Among 12 crystals that contain rubidium, we look for one with an effective electron mass of 0.18 mₑ, within 0.02 mₑ. Each candidate is calculated in turn, using PBE in FLEUR. We already have the band gap for each candidate from previous calculations:

| candidate | structure | band gap (eV) |
|---|---|---|
| RbAu3O2 | P-3m1 | 1.82 |
| RbCdF3 | cubic perovskite | 3.16 |
| Rb2NaYF6 | Fm-3m | 6.50 |
| RbSnBr3 | cubic perovskite | 0.61 |
| RbNa3F4 | Pm-3m | 4.71 |
| RbMg2AsS | I-4m2 | 0.85 |
| RbAgIBr | R3m | 2.10 |
| RbNa3F4 | Imma | 4.79 |
| CsRb3I2Br2 | I4/mmm | 3.84 |
| RbCaScN2 | P-4m2 | 1.12 |
| Rb5ICl4 | P4/mmm | 3.85 |
| RbSnCl3 | cubic perovskite | 0.93 |

Earlier results for crystals that contain rubidium show that those with a larger band gap mostly have a larger effective electron mass. This guides the choice of the next candidate.

1. Our first choice is Rb5ICl4. Its effective electron mass is 0.43 mₑ.
2. To bring the value down, we pick RbAgIBr, whose band gap of 2.10 eV is smaller. This yields 0.28 mₑ.
3. From a straight line through the last two results, the target should lie at a band gap of about 0.93 eV. Among the remaining crystals, RbSnCl3 is closest with 0.93 eV. Its result is 0.19 mₑ.

So this crystal is the answer, matching 0.18 mₑ closely enough.